# Finding the biaxial strain in the (0001) plane that gives Zn3Cd2Se2S3 (R3m) the wanted band gap

We look for the biaxial strain in the (0001) plane that brings the band gap of Zn3Cd2Se2S3 (R3m) to 1.724 eV, with a tolerance of 0.004 eV. The calculations use r2SCAN+rVV10 as implemented in VASP. Before these calculations, all structures were relaxed with LDA. Runs can be carried out at -1.6, -0.8, 0, +0.8 and +1.6 % but not in between or beyond these settings.

We start at -1.6 %, which gives 1.623 eV. Next came 0 %, which gave 1.695 eV. It was chosen because the first run, made at the outermost setting, had produced a value that was too low, leaving only the settings on one side. A straight line through the last two runs reaches the target at about +0.64 %. The nearest available setting is +0.8 %, which gives 1.716 eV. That moved toward the target without reaching it, so the next run goes further, to +1.6 %, and gives 1.726 eV. Since this lies within the tolerance, no further runs are needed.